### Search over share of Ge replaced by Si for a specified elastic constant C11 of LiFe3Co3Ge4 (R3m)

Target for this series: an elastic constant C11 of 284 GPa for LiFe3Co3Ge4 (R3m), within 2 GPa, by adjusting the share of Ge replaced by Si. Calculations are done with PET-OMat-S in UPET 0.3.1. The accessible settings are limited to 25, 50, 75 and 100 %, and the answer is therefore confined to these values.

The first run, at 100 %, gave 310 GPa. Because the first run was made at the extreme setting and its result was too high, the search can proceed in one direction only. The run at 75 % followed and gave 298 GPa.

A linear estimate from the last two results places the target near 46 %. The run at 50 %, the closest setting available, gave 284 GPa. The result agrees with the target of 284 GPa within the tolerance, so no further runs are needed. The search took three runs.